Here we want to know what biaxial strain in the (11-20) plane brings the density of Si3Ge4Sn3 (R3m) to 4.630 g/cm³, within a tolerance of 0.008 g/cm³. Each step is a calculation with GFN1-xTB using tblite. You cannot pick any value you like here. Runs are possible at 0, +1, +2 and +3 %, and at no other settings.

To begin, a run at 0 % yields 4.737 g/cm³. So far the value is too high. Since stretching a crystal usually lowers its density, the next setting should lie on the side this points to, so we try +1 %. It gives 4.681 g/cm³. A straight line through the last two runs reaches the target at about +1.9 %. The nearest available setting is +2 %, which gives 4.629 g/cm³. Since this lies within the tolerance, no further runs are needed.